Which of 14 crystals that contain germanium has a band gap of 1.12 eV, within 0.10 eV? The band gap is computed one candidate at a time with HSE06 in PySCF 2.15.1. Geometries come from an earlier relaxation with r2SCAN. Each candidate's mean atomic mass is known in advance:

```
candidate,mean atomic mass (u)
Sc2GeTe2Se2 (I-4m2),82.2
Si5GeSn2 (Cmm2),56.3
SiGe7 (Amm2),67.1
Si3Ge5 (Amm2),55.9
SiGe (P3m1),50.4
Ru4Si3Ge (R3),70.1
Ge3SnTe4 (C2/m),105.9
Si3Ge (P-4m2),39.2
ZnCu2GeS4 (I-42m),49.2
GeSe (rock salt),75.8
GeC (zinc blende),42.3
GeC (P6_3mc),42.3
Si3Ge5 (Cm),55.9
CdGeAs2 (I-42d),83.7
```

The choice uses a trend from earlier results for crystals that contain germanium: where the mean atomic mass is higher, the band gap is mostly smaller.

Starting with Si3Ge5 (Amm2): 0.23 eV. Fell short. Next, Si3Ge, whose mean atomic mass is lower at 39.2 u, gives 1.07 eV. So this one matches 1.12 eV, and the search ends here.